Task: find the biaxial strain in the (001) plane at which the strain normal to the plane of PbSe (rock salt) reaches -0.19 %, within 0.03 %. Calculations with PBE in Quantum ESPRESSO answer this. Permitted settings for the runs are -1.6, -0.8, +0.8 and +1.6 %. Intermediate values are not available.

Run 1 is at +1.6 %: -0.34 %. The current value is too low, and a crystal that is stretched in a plane usually gets thinner across it. The search therefore moves to -0.8 %. The result there is 0.17 %. A straight-line estimate gives about +0.89 %. The nearest setting, +0.8 %, yields -0.17 %. At +0.8 %, with -0.17 %, the target of -0.19 % is met. The search took three runs.